## Candidates for a given elastic constant C12 among crystals that contain manganese

The question addressed is which of 12 crystals that contain manganese has an elastic constant C12 of 159 GPa, within 6 GPa. The elastic constant C12 is calculated one candidate at a time with PBEsol in the unnamed plane-wave code.

For each candidate, the volume per atom has been determined in earlier calculations. These values are collected in the table below.

| candidate | structure | volume per atom (Å³) |
|---|---|---|
| TiMnF6 | R-3 | 14.5 |
| HfVMn2 | Heusler | 13.3 |
| VMn2Si | Heusler | 11.0 |
| YMnAl | P4/nmm | 19.7 |
| Sr2MnSiO6 | P-3m1 | 11.8 |
| MnInAsSe | R3m | 26.3 |
| MnFe2Pt5 | I4/mmm | 14.1 |
| MnZnF6 | Fm-3m | 13.8 |
| NaMnP | P4/nmm | 16.1 |
| MnAlFePt | F-43m | 12.7 |
| MnNi2Sn | Heusler | 13.2 |
| MnCoRhGe | F-43m | 12.5 |

The selection is guided by a trend seen in earlier results for crystals that contain manganese: where the volume per atom is larger, the elastic constant C12 is mostly lower.

A first calculation was made for MnAlFePt, giving 183 GPa.

That is too high, so the next candidate should have a larger volume per atom: MnFe2Pt5, with a volume per atom of 14.1 Å³. It gives 122 GPa.

The linear estimate based on the last two results is a volume per atom of about 13.3 Å³. Since HfVMn2, with 13.3 Å³, comes nearest among the remaining candidates, it was chosen, and 110 GPa was found.

The result for HfVMn2 moved away from the target, against the rule of thumb, so the volume per atom is evidently not all that counts. The search was continued. Since the result was too low, MnNi2Sn was chosen next for its smaller volume per atom of 13.2 Å³. A value of 156 GPa was obtained.

This crystal is therefore taken to be the one sought, and the search is concluded after four runs.